**A search of crystals that contain tellurium for a given density**

Which of the 11 crystals that contain tellurium has a density of 7.4 g/cm³? A result within 0.2 g/cm³ is accepted, and the density is obtained for each candidate separately from PET-OMAD-S calculations in UPET 0.3.1. For all candidates, the mean atomic mass is known in advance. The values are as follows.

| candidate | structure | mean atomic mass (u) |
|---|---|---|
| In2Au2Te3S | C2 | 129.81 |
| In2Cu2Te3S | C2 | 96.45 |
| Sn3Pb3Te5S | Pmmm | 137.32 |
| Mg4TeSeS2 | R3m | 45.99 |
| Zn2Be2Te2SeS | P3m1 | 64.38 |
| Ca4Te3S | Pm-3m | 71.90 |
| GeSnBi2Te5 | P1 | 138.59 |
| Zn6TeSe5 | R3 | 76.23 |
| Na3VTe4 | P-43m | 78.79 |
| Li8TeS3 | Pm-3m | 23.28 |
| Zn4TeSeS2 | R3m | 66.53 |

The selection is guided by earlier results for crystals that contain tellurium, in which a higher mean atomic mass mostly accompanies a higher density. The first candidate chosen is Zn6TeSe5. Its density is calculated as 5.4 g/cm³. Since the result falls short of the target, the next candidate should have a higher mean atomic mass. In2Au2Te3S is chosen (129.81 u), and 7.3 g/cm³ is obtained. Since the target of 7.4 g/cm³ is met within the tolerance, this crystal is taken as the answer.